Finding the biaxial strain in the (0001) plane that gives Zn4CdS5 (R3m) a target in-plane stress

The goal is the biaxial strain in the (0001) plane that brings the in-plane stress of Zn4CdS5 (R3m) to -3.5 GPa, within 0.3 GPa. We calculate with PET-OMAD-S in UPET. For this question, the data set offers runs at -2.4, -1.2, +1.2 and +2.4 % and nowhere else.

The search begins at +1.2 %, which gives 1.6 GPa.

The value so far is too high. Since more stretching needs more tensile stress, the search moves to -2.4 %, which gives -3.5 GPa.

The target, -3.5 GPa, is reached within the tolerance, and the search stops.